**Tuning the biaxial strain in the (001) plane to reach a chosen band gap for AlSb (zinc blende)**

For AlSb (zinc blende), the question was which biaxial strain in the (001) plane would bring the band gap to 0.9 eV, within 0.1 eV. Runs with PBEsol in Quantum ESPRESSO 7.5 were made to settle it. The available settings were 0, +1.5, +3 and +4.5 %, and no calculations were made between or beyond them.

At 0 %, the first calculation gave 1.1 eV.

With the first run at the end of the available range and its result too high, every remaining candidate lay on one side. We took +3 % next and obtained 0.7 eV.

Drawing a straight line through the last two results, we estimated the target at about +1.5 %. We ran at +1.5 %, the nearest available setting, and obtained 0.9 eV.

With the result inside the tolerance around the target of 0.9 eV, the search finished after three runs.